Finding a crystal with a target mean nearest-neighbour distance among crystals that contain copper

Our question is which of 10 crystals that contain copper has a mean nearest-neighbour distance of 2.654 Å, allowing a tolerance of 0.030 Å. We calculate the mean nearest-neighbour distance with r2SCAN in VASP, one candidate after another. The table below gives the mean atomic mass of each candidate, a value we already know before the search begins.

```
candidate    structure  mean atomic mass (u)
In4Cu7Pd         P-3m1                    84
CuAuSn2           Pnnm                   124
MgCuMo2O8           P2                    34
BaLiCuO2          Imma                    48
In3CuSb2Se2      P-4m2                   101
Cu4As2Se         P-6m2                    69
Al2Cu           I4/mmm                    39
Ba2CuO3           Immm                    64
AlGaCu2Se4         I-4                    67
TlCuS2           P-4m2                    83
```

Earlier work on crystals that contain copper shows a trend that helps here, since a higher mean atomic mass tends to come with a larger mean nearest-neighbour distance. Following this trend, we can pick the next candidate more sensibly. For Ba2CuO3, the first candidate, the result is 2.200 Å. The result is too low. Following our rule, we turn to In3CuSb2Se2, which has a higher mean atomic mass of 101 u, and obtain 2.651 Å. We have found a suitable crystal: In3CuSb2Se2, with 2.651 Å, after two runs in total.